## Worked solution: matching the mean nearest-neighbour distance of GaInN2 (P3m1) by choice of strain along [1-100] under uniaxial stress

I search for the strain along [1-100] under uniaxial stress at which the mean nearest-neighbour distance of GaInN2 (P3m1) comes to 1.9965 Å, accepting a deviation of 0.0004 Å. Each run is a PET-MAD-S 1.6 calculation in UPET 0.3.1. The settings available to me are -1.5, -0.75, 0, +0.75 and +1.5 %, and nothing in between.

Starting at 0 %, I get 1.9953 Å.

With the value too low, I use the fact that stretching a crystal usually moves its atoms apart and pick +0.75 % next. This gives 1.9964 Å. The result lies within the tolerance, and I end the search.